Which of these 11 crystals that contain gallium has a minimum direct gap of 1.23 eV, within 0.05 eV? Each candidate is calculated in turn, with PBEsol in SIESTA. The table lists the volume per atom of each candidate. The values come from earlier calculations.

| candidate | structure | volume per atom (Å³) |
|---|---|---|
| Ga4SbAs2P3 | Cm | 23.2 |
| ZnGa2GeO6 | I4/m | 10.7 |
| ScGaCu2S4 | I-42m | 19.4 |
| GaB2N3 | Imm2 | 7.5 |
| AlGaInSb3 | Pmm2 | 31.2 |
| GaInAsP | Pmm2 | 24.3 |
| GaInO3 | C2/m | 12.6 |
| GaInN2 | R3m | 13.6 |
| Ga2InBN4 | Cm | 11.0 |
| AlGa3Sb2P2 | Amm2 | 24.6 |
| AlGa3P3N | Pmm2 | 17.7 |

Among crystals that contain gallium, earlier results link the two properties. When the volume per atom is larger, the minimum direct gap is mostly smaller. The choice follows this.

For GaB2N3, the first candidate, the calculation gives 3.09 eV. The last result is too high. So a crystal with a larger volume per atom is next: Ga4SbAs2P3, with 23.2 Å³. It gives 0.59 eV. Draw a straight line through the last two results. The target falls at a volume per atom of roughly 19.2 Å³. Next: ScGaCu2S4, with 19.4 Å³. It gives 1.20 eV. This is the crystal that was sought.